## Search among crystals of three elements for a specified effective hole mass

Which of 12 crystals of three elements has an effective hole mass of 0.383 mₑ, within 0.090 mₑ, was determined by calculating the effective hole mass of the candidates one by one with PBE+D3(BJ) in the unnamed plane-wave code.

Values of the band gap are available from earlier calculations for all candidates and are collected in the following table.

```json
[
  {"candidate": "Zr2SeS3 (P3m1)", "band gap (eV)": 0.380},
  {"candidate": "Ga3SeS2 (C2/m)", "band gap (eV)": 1.206},
  {"candidate": "SiSeS (P3m1)", "band gap (eV)": 0.598},
  {"candidate": "AgSbBr4 (P3m1)", "band gap (eV)": 1.133},
  {"candidate": "W3MoSe8 (Pmm2)", "band gap (eV)": 0.818},
  {"candidate": "CaCdBr4 (P2/m)", "band gap (eV)": 3.018},
  {"candidate": "AgBiO2 (R-3m)", "band gap (eV)": 0.932},
  {"candidate": "CsRb5O6 (Imm2)", "band gap (eV)": 1.820},
  {"candidate": "MnPbI4 (R-3m)", "band gap (eV)": 1.330},
  {"candidate": "GeSnF8 (C2/m)", "band gap (eV)": 3.433},
  {"candidate": "PbGeO3 (Cmcm)", "band gap (eV)": 1.606},
  {"candidate": "In8Se7S (Cm)", "band gap (eV)": 0.339}
]
```

Among crystals of three elements, a larger band gap has been found in earlier results to go mostly with a larger effective hole mass, and the selection was guided accordingly.

1. For CsRb5O6, the first candidate, the effective hole mass was calculated as 2.536 mₑ.
2. The value being above the target, the next candidate was In8Se7S, which has a smaller band gap (0.339 eV). It gave 0.119 mₑ.
3. A straight line through the last two results put the target at a band gap of about 0.501 eV. Of the candidates left, SiSeS came nearest, at 0.598 eV, and gave 0.578 mₑ.
4. Fitting a straight line to the last two results pointed to a band gap of about 0.488 eV. Next was Zr2SeS3, with 0.380 eV, the nearest available. Result: 0.297 mₑ.

Since this result lies within the tolerance, the search was concluded with this crystal.